A crystal with a prescribed formation energy from among crystals that contain lanthanum

Which of 11 crystals that contain lanthanum reaches a formation energy of -0.806 eV/atom, within 0.100 eV/atom? To answer this, I computed the formation energy of one candidate at a time with r2SCAN in the unnamed code.

The candidates and their known mean atomic masses are shown in the table below.

```
candidate,structure,mean atomic mass (u)
La3GaO,Pm-3m,100.5
LaYO3,P3m1,55.2
LaAl3Cu,I4mm,56.7
LaY2H6F3,R-3m,31.6
La2Zr2O7,Fd-3m,52.0
SrLaCuTeO6,F-43m,51.4
KLaZr2Se6,P4/mmm,83.4
La3YAl4O12,Im-3m,40.3
LaSi,Cmcm,83.5
LaScGe,I4/mmm,85.5
LaScO3,R-3c,46.4
```

Earlier results for crystals that contain lanthanum show that those with a higher mean atomic mass mostly have a higher formation energy. I used this trend to guide the choice of candidates. The first candidate was La3YAl4O12, for which I obtained a formation energy of -3.590 eV/atom. With the result too low, I selected LaScGe, which has a higher mean atomic mass of 85.5 u. It yielded -0.818 eV/atom. At -0.818 eV/atom, the -0.806 eV/atom target is met by LaScGe. In all, the search required two runs.